We have 13 crystals of two elements. We look for one with a density of 3.0 g/cm³, within 0.5 g/cm³. Each candidate is calculated separately with r2SCAN, using VASP 6.6.1. For every candidate we already know the mean atomic mass. The table gives it.

```
candidate   structure  mean atomic mass (u)
Si7Pb9             Cm                 128.8
ZnAu3      Cu3Au type                 164.1
ZrHf        CsCl type                 134.9
RhBi2          P2_1/c                 173.6
TlI         CsCl type                 165.6
Ta3W5            Pmmm                 182.8
CdSe        NiAs type                  95.7
Si3C             C2/m                  24.1
Sn2O3          P2_1/c                  57.1
Ni4Ru5         I4/mmm                  82.2
TiO2         P6_3/mmc                  26.6
MoB              Cmcm                  53.4
SiC              Pnnm                  20.0
```

To choose, we look at earlier results for crystals of two elements. There, a higher density mostly goes with a higher mean atomic mass. The first candidate is Ni4Ru5. Its density comes out as 11.1 g/cm³. This is too high. So we pick a crystal with a lower mean atomic mass: SiC, with 20.0 u. It gives 3.1 g/cm³. This matches the target of 3.0 g/cm³, so this crystal is the answer.